The question was which of 11 crystals that contain oxygen comes to a basal-plane lattice thermal conductivity at 300 K of 53.1 W/(m K), within 2.0 W/(m K). I calculated the basal-plane lattice thermal conductivity at 300 K one candidate at a time with PET-OMat-S in UPET 0.3.1. The table below lists the transverse speed of sound of each candidate, taken from earlier calculations.

| candidate | structure | transverse speed of sound (km/s) |
|---|---|---|
| SiO2 | rutile | 6.89 |
| MgGeO3 | R-3 | 4.36 |
| Mg2ZnCdO4 | R-3m | 3.56 |
| La2O3 | P-3m1 | 2.36 |
| LuBO3 | R-3c | 3.15 |
| CdP2O6 | P-31m | 3.98 |
| MgAlInO4 | R3m | 3.77 |
| Ba2ZrTiO6 | P4mm | 3.77 |
| SiO2 | P3_221 | 4.18 |
| LaLuO3 | P-6m2 | 2.31 |
| Al2CO | P-4m2 | 5.83 |

Since earlier results for crystals that contain oxygen show that a higher transverse speed of sound mostly comes with a higher basal-plane lattice thermal conductivity at 300 K, I let this guide the choice.

The first candidate was Ba2ZrTiO6, with a basal-plane lattice thermal conductivity at 300 K of 5.1 W/(m K). Being too low, the result pointed to a crystal with a higher transverse speed of sound. That was SiO2 (rutile), at 6.89 km/s, with a result of 51.5 W/(m K). This is therefore the crystal the search was meant to find, reached after two runs.